This search goes through 12 films that contain tantalum to find one with an ionisation energy of 7.5 eV, within 0.1 eV. The ionisation energy is calculated for one candidate at a time, using PBEsol in Quantum ESPRESSO 7.5. Here is the band gap of each candidate, taken from earlier calculations.

| candidate | crystal structure | film | band gap (eV) |
|---|---|---|---|
| BaTaSbO6(11-20) | P312 | 5.4 Å | 2.6 |
| BaTa2O6(100) | Pbam | 12.2 Å | 2.7 |
| TaBiO4(110) | I4_1/amd | 5.3 Å | 3.1 |
| Ta3P3S2O13(100) | – | 10 Å, S at the surface | 1.4 |
| TaInO4(010) | P2/c | 17.4 Å | 3.2 |
| Li4TaAlO6(010) | Amm2 | 15.5 Å | 3.2 |
| MgTa2O6(001) | P4_2/mnm | 18.4 Å | 2.7 |
| Ta3P3Se2O13(100) | – | 10 Å, Se at the surface | 0.8 |
| Li2TaSbO6(11-20) | R-3 | 7.8 Å | 2.1 |
| MgTaNbO6(100) | P-42_1m | 9.5 Å | 2.9 |
| TaWN2(11-20) | P3m1 | 6.1 Å | 0.0 |
| TaAlO4(100) | C2/m | 5.8 Å | 4.4 |

To choose among the candidates, we lean on earlier results for films that contain tantalum. In those, a larger band gap mostly came with a higher ionisation energy. Our first calculation is for Ta3P3Se2O13(100). The result is 5.5 eV. That is too low, so we pick a crystal with a larger band gap next: MgTa2O6(001), whose band gap is 2.7 eV. It gives 7.5 eV. The result falls inside the tolerance, so this crystal is the one we were after.